# The strain along [001] under uniaxial stress needed for a given c-axis product of resistivity and mean free path of LaCo2B2 (I4/mmm)

Calculations with PBEsol in VASP are used to find at which strain along [001] under uniaxial stress the c-axis product of resistivity and mean free path of LaCo2B2 (I4/mmm) equals 10.97 ×10⁻¹⁶ Ω m², within 0.04 ×10⁻¹⁶ Ω m². Calculations are available only at 0, +1, +2 and +3 %.

A first run at 0 % yields 10.59 ×10⁻¹⁶ Ω m². The search began at the end of the range of settings, where the result came out too low. This leaves settings on one side only. With +1 % the calculation gives 10.95 ×10⁻¹⁶ Ω m². The target is reached within the tolerance, and the search finishes here.